## A mean nearest-neighbour distance to order: choosing from crystals that contain vanadium

My aim was a crystal with a mean nearest-neighbour distance of 2.59 Å, within 0.03 Å, chosen from 8 crystals that contain vanadium. I calculated each candidate's mean nearest-neighbour distance in turn with PBEsol in the unnamed code.

The table gives the mean atomic mass of each candidate, which I knew beforehand:

```
candidate     structure  mean atomic mass (u)
VFeBi      half-Heusler                 105.3
TiNb2VO8           Immm                  34.4
TaVAl2O8             Cm                  34.5
Zr4VCr2N7          C2/m                  44.1
Ba2VAlO6           Pmm2                  44.9
ScVSn2           Pmn2_1                  83.3
V3W               Fm-3m                  84.2
Hf2TiVN4         I4/mmm                  64.0
```

Earlier results offer a useful hint for crystals that contain vanadium. Those with a higher mean atomic mass mostly also have a larger mean nearest-neighbour distance, so I chose with that in mind.

I started with Ba2VAlO6, which gives 2.01 Å.

That is too low, so next comes a crystal with a higher mean atomic mass: V3W, with 84.2 u. It gives 2.60 Å.

With this, the search is over: this crystal is the one I was after.